Finding the biaxial strain in the (001) plane that gives FeCoNiPt (Pmmm) the wanted mean nearest-neighbour distance

This entry tracks the search for the biaxial strain in the (001) plane that brings the mean nearest-neighbour distance of FeCoNiPt (Pmmm) to 2.601 Å, within 0.002 Å, using PET-OMat-S calculations in UPET. Runs exist for -1, 0, +1 and +2 % and for no other settings.

At 0 %, the first result is 2.571 Å. So far the result is too low. We know that stretching a crystal usually moves its atoms apart, so the search moves to +1 %. That run gives 2.597 Å. Since the last step helped but not enough, we push on to +2 %, which gives 2.607 Å. Neither +1 % nor +2 % gives a result within the tolerance, although the target of 2.601 Å lies between them and no setting sits in between. The best available is +1 %, which gives 2.597 Å. Drawing a straight line between the two results, the target would be reached at roughly +1.4 %.